**Target formation energy among crystals that contain barium**

Which of 14 crystals that contain barium has a formation energy of -3.1721 eV/atom, within 0.1000 eV/atom? Candidates are calculated one at a time with r2SCAN in the unnamed plane-wave code. The mean atomic mass is available for all candidates beforehand:

```
candidate      structure  mean atomic mass (u)
Ba2AlOsSe6         Fm-3m                 96.57
BaSrZrTiO6            Pm                 46.00
BaSrZrHfO6        P4/nmm                 59.07
BaSrTiSnO6           I-4                 48.75
BaSr5GaBiO2       P4/mmm                 88.61
BaSr3H6Se12N2        P-6                 57.58
BaSrHf2O6           Pmm2                 67.79
BaHf2PbO6           I4mm                 79.75
BaNiO2              Cmcm                 57.01
Ba3Ca3InBiO2       P-4m2                 88.80
Ba3In2S3O3          Imm2                 71.44
Ba3Zr2PbO9         P-3m1                 63.04
Ba3ZnO             Pm-3m                 98.67
Ba2SrCaCu4Bi4       C2/m                124.37
```

Earlier results for crystals that contain barium indicate that those with a higher mean atomic mass mostly have a higher formation energy, and the search uses this.

The first candidate is BaSrHf2O6, with a formation energy of -3.6351 eV/atom.

Since the value is too low, the next candidate is BaHf2PbO6, whose mean atomic mass is higher (79.75 u). Result: -3.2017 eV/atom.

The crystal therefore meets the target -3.1721 eV/atom, which completes the search.